## Biaxial strain in the (110) plane needed for a target density in BaSrTi2O6 (P4/mmm)

At which biaxial strain in the (110) plane does the density of BaSrTi2O6 (P4/mmm) reach 5.85 g/cm³, within 0.01 g/cm³? Calculations with PET-MAD-S 1.6 in UPET answer this. The data set covers -3, -2, -1 and 0 % and no other settings.

We start at 0 %. This gives 5.61 g/cm³. Because stretching a crystal usually lowers its density, a value that is too low calls for a move to -1 %. The run with -1 % gives 5.69 g/cm³. A straight line through the last two runs reaches the target at about -3.0 %. The nearest available setting is -3 %. It gives 5.86 g/cm³. The result is within the tolerance, so no further run is needed.